**Finding the share of Al replaced by In that gives Al3GaO6 (R3) a target density**

This page tracks a search for the share of Al replaced by In that brings the density of Al3GaO6 (R3) to 6.81 g/cm³ within 0.10 g/cm³, with each run done in SevenNet 0.13.0 at the SevenNet-l3i5 level. Because runs can only be done at 0, 33.3, 66.7 and 100 %, the question has to be settled at one of these settings.

A first run at 66.7 % comes out at 6.36 g/cm³.

Since the value is too low and one point alone gives no direction, we try 100 % next, which yields 6.83 g/cm³.

The result is within the tolerance, which completes the search after two runs.